# Finding the strain along [001] under uniaxial stress at which InWO3 (cubic perovskite) reaches a chosen volume per atom

This part asks at which strain along [001] under uniaxial stress the volume per atom of InWO3 (cubic perovskite) comes to 12.378 Å³, with a tolerance of 0.010 Å³. To answer this, calculations were run with PBEsol in the unnamed plane-wave code. Calculations can only be carried out at the following settings: -1.5, -0.75, 0, +0.75 and +1.5 %.

A first run is made at 0 %, and it gives 12.432 Å³.

At this stage the value is too high. Since stretching a crystal usually gives it more volume, the search moved to -0.75 %, and the calculation there gave 12.383 Å³.

With this value inside the tolerance, the search is finished.